For GeSnO4 (Pnc2), I want the biaxial strain in the (001) plane that puts the in-plane stress at -11.508 GPa, within 1.000 GPa. The runs use PBEsol in VASP. The available settings are -3, -1.5, +1.5 and +3 %, and I have no runs between them.

I start at -1.5 %, which gives -5.589 GPa.

Because more stretching needs more tensile stress and the current value is too high, the next setting to try is -3 %. It gives -11.205 GPa.

This result is within the tolerance, which ends the search after two runs.